This search looks for the shear strain between [1-100] and [11-20] that gives ZnCdHgS3 (P3m1) a minimum direct gap of 1.38 eV ± 0.01 eV. The runs are made with HSE06@PBE in GPAW. Before these calculations, all crystal structures had been relaxed with PBEsol. Runs are possible only at 0, +2.25, +4.5 and +6.75 %.

The first run, at 0 %, gives 1.51 eV. The first run used a setting at one end of the range. Its value was too high. Only settings on one side remain. The next run uses +2.25 %. It gives 1.47 eV.

A straight line through the last two runs reaches the target near +7.3 %. The nearest available setting is +6.75 %, which gives 1.38 eV. This meets the target of 1.38 eV. The search took three runs.